We have 11 crystals that contain oxygen. We want one with a minimum direct gap of 2.474 eV, give or take 0.200 eV. Each candidate is calculated separately with r2SCAN in the unnamed plane-wave code. Each candidate has a known mean atomic mass. The following table lists them.

```
candidate,structure,mean atomic mass (u)
Si3GeO8,P-4m2,23.7
ZnS2O5,Pbcn,26.2
MgSnB2O6,R-3,26.1
Ba3Zr2O7,I4/mmm,58.9
LiNbO3,C2/m,29.6
Ba2NbBiO6,Amm2,67.3
ZnCdO2,P-6m2,52.4
CdSnO2,P4mm,65.8
CsLiMoO4,F-43m,42.8
Mg2ScTaO6,P4/mmm,37.1
ScVPb2O6,Amm2,60.6
```

We can use earlier results for crystals that contain oxygen. In these, a higher mean atomic mass usually comes with a smaller minimum direct gap. So the mean atomic mass helps us choose.

Let us begin with CsLiMoO4. Its minimum direct gap is 5.063 eV. The result is above what we want. We turn to Ba2NbBiO6, which has a higher mean atomic mass of 67.3 u. Its calculation gives 1.056 eV. A straight line through the last two results puts the target at a mean atomic mass of about 58.6 u. Of the remaining candidates, Ba3Zr2O7 comes nearest (58.9 u), and it gives 3.834 eV. A linear estimate from the last two results places the target near a mean atomic mass of 63.0 u. The closest remaining candidate is ScVPb2O6, at 60.6 u, giving 2.570 eV. So this crystal matches the target of 2.474 eV. We can stop the search now.